At what biaxial strain in the (10-10) plane does the volume per atom of Si5SnC6 (P3m1) come to 10.97 Å³, within 0.03 Å³? Calculations with r2SCAN in VASP 6.6.1 answer this. The runs are restricted to -1.5, -0.75, 0, +0.75 and +1.5 %.

A first calculation at 0 % yields 11.23 Å³. The value so far is too high. Since stretching a crystal usually gives it more volume, the next run uses -0.75 %, which gives 11.09 Å³. A straight line through the last two runs reaches the target at about -1.39 %, and the nearest available setting, -1.5 %, gives 10.96 Å³. This is within the tolerance of the target, and the search ends.